Target: an effective hole mass of 0.867 mₑ for Mo4Se7S (Pm), within 0.007 mₑ. The setting to vary is the strain along [100] under uniaxial stress. All runs use rVV10 in Quantum ESPRESSO. The structures used here come from an earlier relaxation with PBE+D3(BJ). The search is limited to -2.4, -1.2, 0, +1.2 and +2.4 %. Runs cannot be made at any other setting.

The first run is at 0 %. It gives 0.906 mₑ. The result lies above the target. A second setting is needed to see the trend. At −1.2 %, the value is 0.945 mₑ. The last two runs define a straight line. It meets the target near +1.2 %. The run is made at +1.2 %, the nearest setting, and gives 0.869 mₑ. The result meets the target of 0.867 mₑ within the tolerance. The search stops after three runs.